Runs with PBEsol in GPAW are used to pin down the strain along [001] under uniaxial stress at which the density of CsSnI3 (cubic perovskite) equals 4.53 g/cm³, to within 0.01 g/cm³. Worth bearing in mind that runs are limited to -2, -1, 0, +1 and +2 %.

At 0 % the calculation returns 4.50 g/cm³. Current result too low. Physically, stretching a crystal usually lowers its density. That points towards -2 %, which returns 4.58 g/cm³. Drawing a straight line through the last two points puts the target near -0.8 %. We run the nearest available setting, -1 %, and get 4.53 g/cm³. That is within the tolerance of the target, so the search stops here after three runs.